Searching among antimony-doped crystals that contain tellurium for a wanted substitution energy

Which of 11 antimony-doped crystals that contain tellurium has a substitution energy of 0.9 eV, within 0.1 eV? We calculate the substitution energy with r2SCAN+D3(BJ) in VASP 6.6.1, one candidate at a time. The table below lists the change in volume per atom of each candidate, taken from earlier calculations.

| candidate | crystal structure | defect | change in volume (%) |
|---|---|---|---|
| WMo3Te8 | Pm | Sb-doped, cell of 24 atoms | −2.4 |
| TiTe2 | CdI2 type | Sb-doped, cell of 27 atoms | 3.3 |
| PtTeS | P-3m1 | Sb-doped, cell of 24 atoms | −0.7 |
| VMoTe3Se | P3m1 | Sb-doped, cell of 24 atoms | −1.5 |
| Ga2TeSe | P-6m2 | Sb-doped, cell of 32 atoms | −1.2 |
| VWTe2S2 | P-6m2 | Sb-doped, cell of 24 atoms | 3.7 |
| Mo2TeSe2S | P3m1 | Sb-doped, cell of 24 atoms | 0.6 |
| Bi2Te3 | R-3m | Sb-doped, cell of 35 atoms | −1.5 |
| W3MoTe2Se6 | Pmm2 | Sb-doped, cell of 24 atoms | 0.0 |
| HfTaTe4 | P2/m | Sb-doped, cell of 24 atoms | −0.4 |
| GaInTeSe | R3m | Sb-doped, cell of 28 atoms | −0.9 |

A useful pattern from earlier results: among antimony-doped crystals that contain tellurium, a larger change in volume per atom mostly comes with a higher substitution energy. We will use this as a guide. To begin, we take Sb-doped VWTe2S2, which gives 3.0 eV. We are above the target, so we go to Sb-doped Ga2TeSe, whose change in volume per atom of −1.2 % is smaller. This gives 1.4 eV. To bring the value down toward the target, we try Sb-doped VMoTe3Se, with a smaller change in volume per atom of −1.5 %. The result is 1.3 eV. Too high. The next candidate should have a smaller change in volume per atom, so we take Sb-doped WMo3Te8, at −2.4 %, and get 0.9 eV. This crystal matches the target closely enough, and the search is complete.